Our target is a longitudinal speed of sound of 3.524 km/s, with a tolerance of 0.100 km/s, somewhere among 15 crystals of four elements. We calculate the candidates one by one with rVV10 in the unnamed code. The table below lists the mean atomic mass of each candidate, which is already known.

```json
[
  {"candidate": "ZnCdC2N4 (R-3m)", "mean atomic mass (u)": 32.23},
  {"candidate": "La2MnCdO6 (R-3)", "mean atomic mass (u)": 54.12},
  {"candidate": "SrCdPF (P4/nmm)", "mean atomic mass (u)": 62.50},
  {"candidate": "As4Te4SeS (P2/m)", "mean atomic mass (u)": 92.11},
  {"candidate": "CaCdPF (P4/nmm)", "mean atomic mass (u)": 50.62},
  {"candidate": "ZnGa2SiAs4 (I-42m)", "mean atomic mass (u)": 66.57},
  {"candidate": "Ba2TiRuO6 (P4/mmm)", "mean atomic mass (u)": 51.96},
  {"candidate": "CaAlSiH (P3m1)", "mean atomic mass (u)": 24.04},
  {"candidate": "SrAlSiH (P3m1)", "mean atomic mass (u)": 35.92},
  {"candidate": "BaAlSiH (P3m1)", "mean atomic mass (u)": 48.35},
  {"candidate": "PbAs2Te2S2 (R-3m)", "mean atomic mass (u)": 96.62},
  {"candidate": "ZnCdC2N4 (P-3m1)", "mean atomic mass (u)": 32.23},
  {"candidate": "Sb4Te4SeS (P2/m)", "mean atomic mass (u)": 110.85},
  {"candidate": "BiSbAs2O8 (Pm)", "mean atomic mass (u)": 50.71},
  {"candidate": "ZnAl2SiAs4 (I-42m)", "mean atomic mass (u)": 55.89}
]
```

In earlier results for crystals of four elements, the longitudinal speed of sound has mostly been lower where the mean atomic mass is higher, so the mean atomic mass serves as a guide for picking candidates.

1. We start with Sb4Te4SeS, which gives 3.289 km/s.
2. That is too low, so the next candidate has a lower mean atomic mass: PbAs2Te2S2, with 96.62 u. It gives 3.467 km/s.

Its result is within the tolerance, so the search stops here with this crystal as the answer.